This search asks which of 11 crystals of space group Pm that contain oxygen has a minimum direct gap of 5.06 eV, within 0.10 eV. We calculate the minimum direct gap with G0W0@PBE in VASP 6.6.1, one candidate at a time. The calculations start from structures already relaxed with PBE.

The mean atomic mass is available in advance for every candidate and appears in the table below.

| candidate | mean atomic mass (u) |
|---|---|
| RbNaH2O2 | 23.7 |
| BaSrTi2O6 | 41.7 |
| Na2H2SO | 16.0 |
| Li2H2SO | 10.7 |
| YGaH2O4 | 28.1 |
| MgZn3O4 | 35.6 |
| HfMoO5 | 50.6 |
| SiGeSn2O8 | 38.8 |
| TaNbO5 | 50.6 |
| Mg2ZnCdO4 | 36.3 |
| ZrSi2GeO8 | 29.0 |

Earlier results for crystals of space group Pm that contain oxygen show that those with a higher mean atomic mass mostly have a smaller minimum direct gap. This guides the choice among the candidates.

The first candidate is MgZn3O4, with a minimum direct gap of 2.42 eV. Since the value is too low, we move to a lower mean atomic mass and calculate Li2H2SO (10.7 u), which yields 5.76 eV. A linear estimate through the last two results gives a mean atomic mass of about 15.9 u for the target. Na2H2SO, at 16.0 u, comes closest among those left and yields 5.33 eV. A straight line through the last two results puts the target at a mean atomic mass of about 19.3 u. Among the remaining candidates, RbNaH2O2 comes nearest (23.7 u), and it gives 5.25 eV. To bring the value down, the next candidate is YGaH2O4, with a higher mean atomic mass of 28.1 u. It gives 5.08 eV. That matches the target of 5.06 eV within the tolerance, and the search ends after five runs.